I looked for the biaxial strain in the (001) plane that brings the density of Ba2NbInO6 (P4/mmm) to 6.397 g/cm³, within 0.008 g/cm³, using PBE in Quantum ESPRESSO and trying one setting after another. Bear in mind that the calculations can be set up at -1, -0.5, 0, +0.5 and +1 % and at no other settings.

At 0 %, the first calculation came out at 6.481 g/cm³. Since the value was too high and stretching a crystal usually lowers its density, the sensible next step was +1 %. It gave 6.400 g/cm³. Since this lies within the tolerance, the search was complete after two runs.